### Searching crystals that contain oxygen for a wanted effective electron mass

We have 15 crystals that contain oxygen to choose from. We want one with an effective electron mass of 0.83 mₑ, give or take 0.06 mₑ. Each candidate is calculated in turn with PBE in SIESTA 5.4.2.

Here is the minimum direct gap of each candidate, as found in earlier calculations.

| candidate | structure | minimum direct gap (eV) |
|---|---|---|
| LiLaW2O8 | I-4 | 4.023 |
| YScO3 | R32 | 4.368 |
| LuScO3 | P3m1 | 3.888 |
| BaSrZr2O6 | Fm-3m | 3.123 |
| ZrHf2GeO8 | P-4m2 | 0.985 |
| ZrHfO4 | I-4m2 | 4.140 |
| Hf2SiSnO8 | I-4m2 | 3.114 |
| Ba3ZrSn2O9 | Cmmm | 1.781 |
| BaMgSeO | Pm | 1.954 |
| SiGe2SnO8 | Immm | 1.414 |
| ZrO2 | fluorite | 3.736 |
| LaMg2SbO6 | R-3 | 2.997 |
| K6BiSbO8 | P2 | 0.868 |
| SiCO4 | F-43m | 5.852 |
| LaYH2O4 | Pm | 4.033 |

Earlier results for crystals that contain oxygen link the two properties: a larger minimum direct gap mostly comes with a larger effective electron mass. This holds for crystals that contain oxygen, and we use it to guide the choice.

First up is LiLaW2O8, with an effective electron mass of 1.89 mₑ. We are above the target. So we look for a smaller minimum direct gap. SiGe2SnO8, at 1.414 eV, gives 0.23 mₑ. A linear estimate through the last two points gives a minimum direct gap of about 2.357 eV. Among the remaining crystals, BaMgSeO is nearest (1.954 eV). We get 0.37 mₑ. Using a straight line through the last two results, we aim for a minimum direct gap near 3.728 eV. The best match left is ZrO2, at 3.736 eV. It gives 0.81 mₑ. Target met: ZrO2 comes out at 0.81 mₑ. In total we made four runs.